This search looks for the biaxial strain in the (001) plane at which the volume per atom of CuAuPd4Sn2 (Pmmm) comes to 15.7 Å³, within 0.1 Å³, using r2SCAN in the unnamed code. The search is limited to the settings -4.5, -3, -1.5 and 0 %.

The first run, at -3 %, gives 15.9 Å³. The value so far is too high. Since stretching a crystal usually gives it more volume, the search moves to -4.5 %, which gives 15.7 Å³. This lies within the tolerance of the target, so the search ends here.